Identifying a crystal with a specified Drude plasma energy among crystals that contain aluminium

The aim of this search is to find which of 11 crystals that contain aluminium has a Drude plasma energy of 4.899 eV, within 0.100 eV. The Drude plasma energy is calculated for one candidate at a time with PBE in VASP.

Earlier calculations give the following values of the Fermi velocity for the candidates.

| candidate | mean Fermi velocity (×10⁵ m/s) |
|---|---|
| TiAlP2 (P-4m2) | 2.201 |
| TiAl2Cu (Imm2) | 3.246 |
| Al2SbP (R-3m) | 8.598 |
| ZrAl3 (Cu3Au type) | 7.377 |
| AlAgPtIr (P4mm) | 4.667 |
| Al2NiCu (Heusler) | 10.087 |
| Al2Co (I4/mmm) | 3.210 |
| Zn2AlAg (F-43m) | 12.398 |
| TiNbAl2 (R-3m) | 2.876 |
| Al2NiRu (Heusler) | 4.419 |
| Ti2AlAg (P4/mmm) | 2.696 |

Within crystals that contain aluminium, earlier results suggest that the Drude plasma energy is mostly higher where the Fermi velocity is higher. The candidates are chosen with this in mind.

The search started from Al2NiCu, for which the calculated Drude plasma energy is 7.116 eV.

Since the value exceeds the target, the next candidate was chosen with a lower Fermi velocity. This is ZrAl3, at 7.377 ×10⁵ m/s, and the result was 6.677 eV.

As the value is too high, the search moved to a lower Fermi velocity, taking Al2NiRu (4.419 ×10⁵ m/s). The outcome was 4.836 eV.

This crystal is therefore the one sought, and the search is concluded after three runs.